Among 13 crystals with the rock-salt structure, the aim is to find one with a longitudinal speed of sound of 2.198 km/s, within 0.100 km/s, by calculating the longitudinal speed of sound with PET-OMat-S in UPET 0.3.1 for one candidate after another.

Earlier calculations provide the mean nearest-neighbour distance for every candidate, as collected in the following table.

| candidate | mean nearest-neighbour distance (Å) |
|---|---|
| ScAs | 2.7456 |
| NiS | 2.3632 |
| LuN | 2.3769 |
| ZrB | 2.4527 |
| CdO | 2.3923 |
| HoN | 2.4377 |
| InTe | 3.1463 |
| SnBi | 3.1774 |
| GaN | 2.1377 |
| TlCl | 3.2618 |
| MgTe | 2.9861 |
| SnSe | 3.0283 |
| SiSn | 2.8301 |

Earlier results for crystals with the rock-salt structure show that those with a larger mean nearest-neighbour distance mostly have a lower longitudinal speed of sound, which guides the choice among these candidates.

For ZrB, the first candidate, the result is 6.379 km/s. Too high a result calls for a larger mean nearest-neighbour distance, and TlCl, with 3.2618 Å, gives 2.233 km/s. Since this is within the tolerance of the target value, this crystal is the one that was looked for, found after two runs.